For RuO3 (P6_322), the thickness of a film with (11-20) faces is sought that gives a density of states near the Fermi level of 0.50 states/eV per atom to within 0.01 states/eV per atom. Each setting is evaluated with PBEsol in SIESTA 5.4.2. The calculations start from structures previously relaxed with r2SCAN. Because the runs were restricted to 4.7, 7.1, 9.4 and 11.8 Å, intermediate settings are not considered here.

At 11.8 Å, the initial calculation yields 0.47 states/eV per atom.

Because the opening run at the extreme end of the range already produced a value below the target, the search could move in one direction only. At 9.4 Å the result was 0.50 states/eV per atom.

With this value inside the tolerance, no further runs are needed.